## A search over the pressure for a target lattice parameter a of CF4 (C2/c)

This search targets a lattice parameter a of 7.93 Å (within 0.02 Å) for CF4 (C2/c) by varying the pressure. All runs use r2SCAN+D3(BJ) in the unnamed plane-wave code. I could only run calculations at 0, 1, 2, 3 and 4 GPa, so the answer is restricted to these settings.

I begin at 0 GPa, where I find 8.35 Å. At this point my result was too high. It is known that pressure usually shortens the lattice parameters, so the next setting I chose was 2 GPa, and it yielded 8.02 Å. From a linear estimate based on the last two runs, I expect the target near 2.5 GPa. I run the closest available setting, 3 GPa, and obtain 7.94 Å. This is close enough to 7.93 Å to meet the tolerance, and I stopped there.

The following table collects these runs in the order I made them.

```
pressure (GPa)  a (Å)
0                8.35
2                8.02
3                7.94
```